## Search over strain along [001] under uniaxial stress for a set minimum direct gap in ZrO2 (I4_1/amd)

Calculations with PBEsol, run in Quantum ESPRESSO, are used to find the strain along [001] under uniaxial stress at which ZrO2 (I4_1/amd) has a minimum direct gap of 4.09 eV to within 0.01 eV. The available settings are limited to -2.25, -1.5, -0.75 and 0 %.

At 0 %, the first result is 4.12 eV. Too high at the first, end-of-range setting. That leaves settings on one side only. The next, -0.75 %, gives 4.09 eV. This is within the tolerance, so the search ends.